At which strain along [010] under uniaxial stress does the density of Ta2AsP (Imm2) hit 11.57 g/cm³, within 0.01 g/cm³? We find out by running PBE calculations in VASP 6.6.1. The choice is restricted to the settings we can actually run, which are 0, +1.5, +3 and +4.5 %.

Our first run is at 0 %. It comes out at 11.59 g/cm³. So far the result is too high. We know that stretching a crystal usually lowers its density, so that points to +1.5 % as the next setting. It gives 11.54 g/cm³. Neither 0 % nor +1.5 % gets within the tolerance, although the target of 11.57 g/cm³ lies between their results. The closer of the two is 0 % (11.59 g/cm³). Drawing a straight line between them, the target would be reached at roughly +0.6 %.